A crystal with a given volume per atom among crystals of space group R3

Which of 13 crystals of space group R3 has a volume per atom of 23.33 Å³, within 0.50 Å³? The volume per atom is calculated with PBEsol in VASP, one candidate at a time. The mean atomic mass of each candidate is already known and is listed below.

| candidate | mean atomic mass (u) |
|---|---|
| LaScIn2O6 | 51 |
| Sc2FeRuO6 | 34 |
| SnBiPS6 | 61 |
| ZnCuSi2O6 | 28 |
| Ga8AsP7 | 53 |
| MgTi2CdO6 | 33 |
| ZrCdAu6Se3S3 | 123 |
| TiGa3O6 | 35 |
| Si3Sn | 51 |
| Hf3Si3N8 | 52 |
| AlGa5Sb6 | 92 |
| Si7Ge | 34 |
| Nb3AlCuMo3 | 82 |

Guide for the search: in earlier results for crystals of space group R3, a higher mean atomic mass mostly came with a larger volume per atom.

The first candidate is SnBiPS6, with a volume per atom of 21.55 Å³. This is too low, so the next candidate has a higher mean atomic mass: Nb3AlCuMo3, at 82 u. It gives 15.58 Å³. The result for Nb3AlCuMo3 moved away from the target, against the rule of thumb. So the mean atomic mass is not all that counts, and the search goes on. As the last result was too low, the search moved to a higher mean atomic mass and took ZrCdAu6Se3S3 (123 u), giving 23.03 Å³. That meets the tolerance. The search ends here after three runs.